For 12 crystals that contain niobium, the quasiparticle mass enhancement is computed candidate by candidate with PBEsol+DMFT in w2dynamics until one reaches 1.265 within 0.005. Input structures were relaxed with r2SCAN in a separate step. DMFT describes the paramagnet at 600 K. For each candidate, the maximum instantaneous d-shell moment is available from earlier calculations and is given in the table below.

```
candidate  structure  max. instantaneous moment of a d shell (μB)
NbS           I4_1md                                        1.707
NbRh          P4/mmm                                        1.728
Nb2C           P-31m                                        1.691
Zr2NbN3        P-3m1                                        1.603
NbSi2         I4/mmm                                        1.719
TaNbCN          Pmm2                                        1.637
Ta3NbB4        Pm-3m                                        1.636
Nb6AlSnC2      Fm-3m                                        1.732
NbTe4         P4/mcc                                        1.742
ZrNb3C4         Cmmm                                        1.653
Ta3NbO5           Cm                                        1.557
Nb2V          I4/mmm                                        1.916
```

Earlier results for crystals that contain niobium show that a larger maximum instantaneous d-shell moment mostly accompanies a larger quasiparticle mass enhancement. This trend guides the choice of candidates. The first calculation, for Nb6AlSnC2, yields 1.154. The result is too low. Next is a crystal with a larger maximum instantaneous d-shell moment: Nb2V, with 1.916 μB. It gives 1.264. This is the crystal that was sought, and the search ends.